### Search over thickness of a film with (10-10) faces for a target band gap of ZnSe (wurtzite)

The band gap of ZnSe (wurtzite) was to be brought to 2.881 eV, within 0.030 eV, by choice of the thickness of a film with (10-10) faces. The runs used HSE06@PBE in GPAW 26.7.0. The crystal structures had been relaxed with PBEsol beforehand. The set of settings was fixed in advance at 3.4, 6.9, 10.3 and 13.8 Å, so runs could be made at these values only.

At 13.8 Å, the first run gave 2.687 eV. With the first run already at the end of the available settings and its result too low, only one side was left to search. The run at 10.3 Å followed and gave 2.767 eV. The step had helped but fell short, and a run further on at 6.9 Å gave 2.900 eV. The result fell within the tolerance, and no further runs were needed.